Question: which of 12 crystals that contain tantalum has a mean nearest-neighbour distance of 1.8440 Å, within 0.0300 Å? The mean nearest-neighbour distance is calculated with PET-OMat-S in UPET, one candidate at a time.

The table gives the known mean atomic mass for every candidate.

| candidate | structure | mean atomic mass (u) |
|---|---|---|
| Ta2RuRe | Heusler | 162.3 |
| Ta2NbAl9 | Fmmm | 58.1 |
| TaFePb2O6 | C2/m | 74.7 |
| TaNbP2 | Pmm2 | 84.0 |
| TaW2Mo2 | C2/m | 148.1 |
| TaSi3Ge2C2 | Pm | 54.3 |
| TaPb2BiS6 | C2/m | 99.7 |
| Hf2TaNbSi4 | Pmmm | 92.9 |
| Ba2TiTaO6 | P4/mmm | 59.9 |
| TaNbMo6 | P4/mmm | 106.2 |
| Zr2Ta3 | R-3m | 145.1 |
| TaVSb2O10 | Amm2 | 45.4 |

For crystals that contain tantalum, earlier results suggest that the mean nearest-neighbour distance is mostly larger where the mean atomic mass is higher, so the choice follows the mean atomic mass.

The search starts with Ta2RuRe, which gives 2.7624 Å. This is too high. The next candidate should have a lower mean atomic mass. TaSi3Ge2C2, at 54.3 u, gives 2.0537 Å. To come down, the next choice is TaVSb2O10, whose mean atomic mass of 45.4 u is lower. It gives 1.8576 Å. The result meets the target of 1.8440 Å, which ends the search with this crystal.